This search aims to find the biaxial strain in its plane at which Mg2Cd2I5Cl3 (single layer) attains an electron affinity of 4.028 eV, to within 0.004 eV, using PBEsol calculations in VASP. Only the settings 0, +1, +2 and +4 % were available for the calculations, and any answer must be drawn from them.

The search opens with a run at +1 %, which gives 4.007 eV. The result lies below the target, and with only one run the direction is unknown, so a second run follows at +2 %, giving 4.029 eV. This lies within the tolerance, so the search ends here.